### Finding a crystal with a target shear modulus among crystals that contain niobium

Among 15 crystals that contain niobium, we look for a shear modulus of 177 GPa within 6 GPa, calculating one candidate after another with PET-OMat-S in UPET 0.3.1.

For each candidate, the formation energy is known from earlier calculations and is shown below.

| candidate | structure | formation energy (eV/atom) |
|---|---|---|
| NbCo2Ag | Pm-3m | 0.133 |
| NbV2In | Ama2 | 0.115 |
| HfNbSiC | R3m | -0.583 |
| TaNbCr2C2 | P3m1 | -0.246 |
| HfNbW2Si4 | Pmm2 | -0.211 |
| TiNbSiC | R3m | -0.590 |
| Ta3Nb4W | Pmmm | 0.006 |
| TaNb2V3N6 | P-6 | -1.052 |
| Ti3Ta2NbC6 | C2/m | -0.792 |
| HfNbCrN3 | P3m1 | -1.074 |
| Hf2Nb4C3 | C2/m | -0.554 |
| TaNb3N4 | C2/c | -1.083 |
| NbAl2Ru3 | P-3m1 | -0.630 |
| NbVCrN3 | P-62m | -0.849 |
| Sc2Nb2AgAu | P-1 | -0.134 |

The choice is guided by earlier results for crystals that contain niobium: where the formation energy is higher, the shear modulus is mostly lower.

Starting with HfNbSiC, we obtain 45 GPa. The value is short of the target, so we pick TaNb3N4, whose formation energy is lower at -1.083 eV/atom. The calculation gives 176 GPa. This crystal falls within the tolerance and is therefore the match. The search took two runs.